Among 13 crystals of two elements, we look for one whose Fermi velocity lies within 0.3 ×10⁵ m/s of 4.8 ×10⁵ m/s. The calculations use GPAW at the PBE level, one candidate at a time.

Each candidate's volume per atom has already been calculated. The values are summarised in the table below.

| candidate | volume per atom (Å³) |
|---|---|
| ZrH (P4_2/mmc) | 13.015 |
| InCu (CsCl type) | 17.800 |
| CuRu (CsCl type) | 12.951 |
| CuO (zinc blende) | 11.730 |
| PdSi (zinc blende) | 20.294 |
| TaMo3 (Cmmm) | 16.320 |
| Ta2Mo (P-3m1) | 17.382 |
| SbSe (rock salt) | 26.849 |
| CoSi2 (P6/mmm) | 12.570 |
| MnZn3 (Cu3Au type) | 13.825 |
| FeGe2 (P4/mmm) | 14.804 |
| VW (Cmmm) | 14.845 |
| CoPd (R-3m) | 13.401 |

In earlier results for crystals of two elements, crystals whose volume per atom is larger mostly have a Fermi velocity that is higher as well. This trend steers the search.

The calculation for TaMo3, the first candidate, yields a Fermi velocity of 6.9 ×10⁵ m/s. Too high. The next choice is CoPd, whose volume per atom of 13.401 Å³ is smaller, and it yields 3.4 ×10⁵ m/s. Linear estimate for the volume per atom at the target: about 14.569 Å³. Nearest remaining candidate: FeGe2, at 14.804 Å³, giving 2.5 ×10⁵ m/s. The result for FeGe2 moved away from the target, contrary to the rule of thumb, so the volume per atom does not determine the outcome on its own. The search continues. Since the value is too low, VW is tried next because of its larger volume per atom of 14.845 Å³. Its result is 4.8 ×10⁵ m/s. With this result inside the tolerance, the crystal sought has been found.